# Finding the pressure that sets the change in volume per atom of PrO2 (fluorite)

Question: at which pressure does the change in volume per atom of PrO2 (fluorite) reach −2.4 %, within 0.2 %? We answer this with MS2 calculations in VASP. Runs can be done at 2, 4, 6 and 8 GPa and nowhere else. Any answer has to come from one of these settings.

At 6 GPa, the first calculation gives −3.5 %. The result lies below the target. A second run at 2 GPa should show the direction. It gives −1.2 %.

From a linear estimate, the target lies at about 4.1 GPa. We pick 4 GPa, the nearest available setting, and get −2.4 %. This matches −2.4 % within the tolerance. No further runs are needed.